### Picking a crystal from crystals that contain tin by its minimum direct gap

Among 17 crystals that contain tin, the search looks for one whose minimum direct gap comes to 3.815 eV, give or take 0.100 eV, calculating candidates one by one with r2SCAN in the unnamed code. The crystal structures used here had previously been brought to equilibrium with PBE.

The table below lists the mean atomic mass of each candidate, which is already known.

```
candidate           mean atomic mass (u)
HgSnPb4S6 (P-3m1)                 111.70
ZrSnO4 (P2_1)                      45.66
GeSnBi2Sb2Te8 (P2)                133.83
Ba2TiSnO6 (P4/mmm)                 53.72
Sn4PbTe4Se (I4mm)                 127.14
HfSnO4 (R-3m)                      60.20
Ba3Ti2SnO9 (Cmmm)                  51.36
TaSn2SbO6 (I4/m)                   63.61
BaSnS3 (P6_3/mmc)                  70.44
Si3SnO8 (Pmm2)                     27.58
Si4SnC5 (R3m)                      29.11
GeSn2Te2Se (P3m1)                 107.37
Ti2Sn3O10 (Cmmm)                   40.79
Cd2GeSnO6 (R3)                     51.22
Li2SnO3 (C2/c)                     30.10
HfSnO4 (C2/m)                      60.20
Sn3N4 (P6_3/m)                     58.88
```

Earlier results for crystals that contain tin offer a useful guide: among them, a higher mean atomic mass mostly goes with a smaller minimum direct gap. That pattern shapes the choice of which candidate to try. For Ba2TiSnO6, the first crystal tried, the result is 2.415 eV. The result falls short, which calls for a crystal with a lower mean atomic mass. The choice falls on Si3SnO8, at 27.58 u, and the calculation gives 3.871 eV. This result is close enough to the target of 3.815 eV, which makes this crystal the one sought.